We have 10 crystals that contain lead and want the one whose band gap is 1.309 eV, within 0.100 eV. Each candidate gets its own HSE06@PBE calculation in GPAW, one after another. The geometries used here come from an earlier relaxation with PBEsol. For every candidate the mean atomic mass is already known, and here it is:

| candidate | mean atomic mass (u) |
|---|---|
| HgPb4SeS4 (Cm) | 123.66 |
| Ba3Sn4PbO12 (Pmm2) | 64.30 |
| CaZr2PbO6 (P4/mmm) | 52.57 |
| Cd5PbSe4S2 (Cm) | 95.77 |
| CsPbF3 (cubic perovskite) | 79.42 |
| MgPbSeS (P3m1) | 85.63 |
| ZnHgPbTe3 (Imm2) | 142.66 |
| Zn2Pb2SeS3 (P3m1) | 90.04 |
| Ba2PbAs2O8 (P1) | 58.44 |
| ZrSnPb2O6 (Cm) | 72.03 |

We lean on earlier results for crystals that contain lead here, which show that those with a higher mean atomic mass mostly have a smaller band gap. Our first pick is Ba2PbAs2O8. It comes out at 5.019 eV. The value lies above the target. A crystal with a higher mean atomic mass should help, so HgPb4SeS4 (123.66 u) is next, giving 1.006 eV. The value is too low. The next choice is therefore Zn2Pb2SeS3, which has a lower mean atomic mass of 90.04 u, and its result is 1.534 eV. A straight line through the last two results puts the target at a mean atomic mass of about 104.37 u. Among the candidates left, Cd5PbSe4S2 comes nearest with 95.77 u, and it gives 1.377 eV. That matches the target of 1.309 eV, so this is the crystal the search was after.